This example shows how to search for the thickness of a hydrogen-capped film with (111) faces that brings the minimum direct gap of Si (diamond) to 2.10 eV, within 0.02 eV. Each run is an r2SCAN calculation in VASP 6.6.1. Note for beginners: the structures were not relaxed with the same method. That step was done beforehand with PBE. We are limited to a fixed set of settings here, namely 6.3, 9.5, 12.6 and 15.8 Å, so no other values can be chosen.

A first run at 15.8 Å returns 1.95 eV.

Our first run sat at one end of the range of settings, and the value it gave was too low. The only way forward is towards the other end, so we try 12.6 Å next and obtain 2.01 eV.

Since the last step did not go far enough, we carry on in the same direction to 6.3 Å and obtain 2.29 eV.

The target lies between the results at 6.3 Å and 12.6 Å, so we try 9.5 Å, which lies between them. It gives 2.10 eV.

This is near enough to 2.10 eV, so we stop after four runs.